The lattice parameter c of HfTiO4 (P-4m2) is to be brought to 5.11 Å, within 0.02 Å, by choosing the pressure. Calculations use SevenNet-0 in SevenNet. Only the settings 0, 5, 10 and 20 GPa are available for calculation.

At 0 GPa, the first run yields 5.21 Å. The search has so far given a value that is too high. We used the fact that pressure usually shortens the lattice parameters to choose the next setting. That setting is 5 GPa. The result is 5.10 Å. The deviation from 5.11 Å is within the tolerance. In total, the search took two runs.